### Selecting among crystals of space group Cm that contain gold by Young's modulus

Calculations with MACE-MPA-0 in MACE are run on one candidate at a time to find which of 10 crystals of space group Cm that contain gold has a Young's modulus of 43.79 GPa, within 4.00 GPa. The following table lists the candidates together with their volume per atom, which earlier calculations had already provided.

```
candidate,volume per atom (Å³)
Mn2CuAuSb2,20.82
NiAuPdPt,15.17
La2Al6AuPt,20.71
In2Ni3Au2,17.06
In3Au2PdSn6,26.42
In3CuAu2Sn6,26.27
ScZnAu6,17.79
KEuAl2Au2,24.57
Ni3Au2Sb2,17.20
In3AuSn,25.49
```

For crystals of space group Cm that contain gold, earlier results show that the volume per atom and the Young's modulus mostly move in opposite directions, with a larger volume per atom usually meaning a lower Young's modulus. This pattern guided which candidates were tried.

Calculating ScZnAu6 first yields a Young's modulus of 51.92 GPa. To bring the value down, the search turns to La2Al6AuPt, which has a larger volume per atom of 20.71 Å³. Its result is 117.60 GPa. Contrary to the rule of thumb, La2Al6AuPt took the value further from the target. The volume per atom evidently does not decide the outcome by itself, and the search goes on. Being above the target, this calls for a larger volume per atom. The next candidate is therefore In3Au2PdSn6, whose volume per atom of 26.42 Å³ leads to 22.42 GPa. Drawing a straight line through the two most recent results places the target near a volume per atom of 25.14 Å³. The nearest remaining candidate is In3AuSn (25.49 Å³), which yields 21.40 GPa. The result for In3AuSn moved away from the target, against the rule of thumb, which shows that the volume per atom is not all that matters. The search continues from here. To bring the value up, the search turns to KEuAl2Au2, which has a smaller volume per atom of 24.57 Å³. Its result is 42.18 GPa. The target is met by KEuAl2Au2, with 42.18 GPa. This took five runs in all.